# Search among crystals of space group P3m1 for a specified value of the maximum zone-centre phonon frequency without LO shift

Among 10 crystals of space group P3m1, the one with a maximum zone-centre phonon frequency without LO shift of 597 cm⁻¹, within 20 cm⁻¹, is sought. The maximum zone-centre phonon frequency without LO shift is calculated for one candidate at a time with PET-OMAD-S in UPET. The following table lists the volume per atom of the candidates as determined in earlier calculations.

| candidate | volume per atom (Å³) |
|---|---|
| MgHgTe2 | 33.979 |
| Hf3VC2N2 | 11.359 |
| ZrWC | 14.053 |
| SiGe2Sn | 24.722 |
| Ti3Ta2 | 17.301 |
| InB2PN2 | 10.976 |
| AlGaIn2Sb4 | 31.627 |
| Nb2WCN2 | 10.588 |
| InAgAu2 | 18.177 |
| Al2GaIn3As6 | 25.506 |

Among crystals of space group P3m1, earlier results indicate that the maximum zone-centre phonon frequency without LO shift is mostly lower where the volume per atom is larger. This trend was used in selecting candidates.

For InAgAu2, the first candidate, the maximum zone-centre phonon frequency without LO shift is calculated to be 167 cm⁻¹. Since the value is too low, the search moves to a smaller volume per atom. For InB2PN2, with 10.976 Å³, 964 cm⁻¹ is obtained. Based on a straight line through the last two values, the target lies at a volume per atom of approximately 14.292 Å³. The closest candidate not yet calculated is ZrWC, at 14.053 Å³, and its result is 609 cm⁻¹. As this value lies within the tolerance of the target, the search among the crystals was concluded with this candidate.